We sought the biaxial strain in the (001) plane at which the density of HfSi2SnO8 (I-4m2) reaches 6.29 g/cm³, within 0.01 g/cm³, using PBE calculations in GPAW. Runs can be carried out only at -3.6, -2.4, -1.2 and 0 %, with no intermediate settings.

The search starts at 0 % with a result of 6.00 g/cm³.

With the current value too low, the choice of the next setting follows from the fact that stretching a crystal usually lowers its density. Accordingly, -1.2 % is calculated next and yields 6.10 g/cm³.

From a straight line through the last two points, the target should lie at roughly -3.5 %. The run at -3.6 %, the nearest setting available, yields 6.29 g/cm³.

This value is within the tolerance, so the search ends after three runs.